Our aim was to identify, among 11 crystals with the half-Heusler structure, a crystal with a maximum zone-centre phonon frequency without LO shift of 205 cm⁻¹ to within 3 cm⁻¹. Each candidate's maximum zone-centre phonon frequency without LO shift was calculated in turn with PET-OMat-S in UPET.

The bulk modulus of each candidate is known from earlier calculations and is listed in the table below.

```
candidate  bulk modulus (GPa)
TmNiP                     123
AlGaAu                     84
TiNiGe                    145
VFeSb                     150
LiHgAs                     46
InNiSn                     78
CoRuSi                    166
VFeSi                     176
HfAlPd                    108
ZrNiGe                    139
HfNiGe                    142
```

Earlier results for crystals with the half-Heusler structure show that those with a higher bulk modulus mostly also have a higher maximum zone-centre phonon frequency without LO shift, and this was used to guide the choice of candidates.

The first candidate was InNiSn, whose maximum zone-centre phonon frequency without LO shift came out as 164 cm⁻¹. That was lower than wanted, so the search continued with HfAlPd, which has a higher bulk modulus at 108 GPa. Its result was 225 cm⁻¹. Drawing a straight line through the two most recent results points to a bulk modulus of roughly 98 GPa. Among the candidates left, AlGaAu lies closest, at 84 GPa, and its calculation returned 207 cm⁻¹. This is the crystal that was sought, so the search ended here after three runs.